# A screen of crystals that contain germanium for a chosen minimum direct gap

Among 14 crystals that contain germanium, we look for one whose minimum direct gap comes to 7.6 eV, with a tolerance of 0.2 eV. We compute the minimum direct gap candidate by candidate, using r2SCAN in the unnamed plane-wave code. The table below lists the known mean atomic mass of each candidate.

| candidate | mean atomic mass (u) |
|---|---|
| SiGeO4 (I4_1md) | 27.45 |
| ZrSi3Ge2N8 (Cc) | 30.91 |
| Sc2GeTe4 (I-4m2) | 96.13 |
| HfSi3Ge2N8 (Cc) | 37.15 |
| GeO2 (P4_12_12) | 34.88 |
| SiGeO4 (F-43m) | 27.45 |
| GeO2 (rutile) | 34.88 |
| SiGe (P-6m2) | 50.36 |
| Li2GeF6 (P321) | 22.28 |
| SiGe2C3 (P3m1) | 34.90 |
| GeC (P6_3mc) | 42.32 |
| Hf3GeO8 (Cmmm) | 61.34 |
| SiGe (zinc blende) | 50.36 |
| CaGeO3 (cubic perovskite) | 32.14 |

Among crystals that contain germanium, a higher mean atomic mass mostly goes with a smaller minimum direct gap, according to earlier results. This guides which candidate I pick next.

For the first candidate, GeO2 (P4_12_12), we obtain 4.2 eV.

To raise the result, we look for a crystal with a lower mean atomic mass. Li2GeF6, at 22.28 u, gives 7.5 eV.

That is close enough to 7.6 eV, and the search ends with this crystal.